**A search over the biaxial strain in the (001) plane for a target strain normal to the plane in Hf4Al6AgAu (C2/m)**

The aim is a strain normal to the plane of 0.7 % for Hf4Al6AgAu (C2/m), within 0.2 %, by changing the biaxial strain in the (001) plane. Each setting was calculated with MACE-MPA-0, using MACE. Since the calculations can only be done at -2, -1, +1 and +2 %, the question really comes down to which of these settings gets closest.

I started at +1 %, which gives -0.7 %.

The current result is too low, and a crystal that is stretched in a plane usually gets thinner across it. Putting those two together, the next setting to try was -1 %. It gave 0.8 %.

This result is within the tolerance, which ends the search.